Calculations with SevenNet-0 in SevenNet are used to find at which share of P replaced by N the volume per atom of AlGa4P5 (Imm2) comes to 13.3 Å³, within 0.5 Å³. Calculations can be done at 0, 20, 60, 80 and 100 % only.

The search begins at 60 %, which gives 15.2 Å³. This is too high. One run does not show which way to go, so a second run is made at 100 %. It gives 11.5 Å³. A linear estimate from the last two runs puts the target near 81 %. We run at 80 %, the closest setting, and get 13.3 Å³. That is close enough to 13.3 Å³. No further runs are needed.